At which strain along [110] under uniaxial stress does the transverse strain of TaSiGe (I4mm) come to 0.115 %, within 0.020 %? Calculations with PBE in Quantum ESPRESSO answer this. The settings that can be run are -2, -1, +1 and +2 %, and nothing in between.

Starting at -2 %, the result is 0.242 %. So far the result is too high, and it is known that a crystal that is stretched in one direction usually shrinks across it. The search therefore continues with -1 % and obtains 0.116 %. The target of 0.115 % is now met within the tolerance, and the search is complete.